My aim was to find a crystal among 8 crystals of the Cu3Au type with a lattice parameter a of 4.2051 Å, allowing a deviation of 0.0400 Å. Each candidate was calculated separately with MACE-MPA-0 in MACE 0.3.16. Before calculating anything, I listed the known mean atomic mass of every candidate.

| candidate | mean atomic mass (u) |
|---|---|
| NbCo3 | 67.4 |
| TiZn3 | 61.0 |
| InAg3 | 109.6 |
| CoW3 | 152.6 |
| InAu3 | 176.4 |
| La3Pb | 156.0 |
| LuPd3 | 123.6 |
| NaBi3 | 162.5 |

For crystals of the Cu3Au type, earlier results suggest that the lattice parameter a is mostly larger when the mean atomic mass is higher. I used this rule to pick candidates.

1. I started with La3Pb, which gave 5.0755 Å.
2. The value was too high. I therefore picked NbCo3, with a lower mean atomic mass of 67.4 u, and got 3.6506 Å.
3. Using the last two results for a linear estimate, I expected the target at a mean atomic mass of about 101.9 u. Among the remaining crystals, InAg3 with 109.6 u was the nearest, and its result was 4.2353 Å.

I took this crystal as the answer, having made three runs.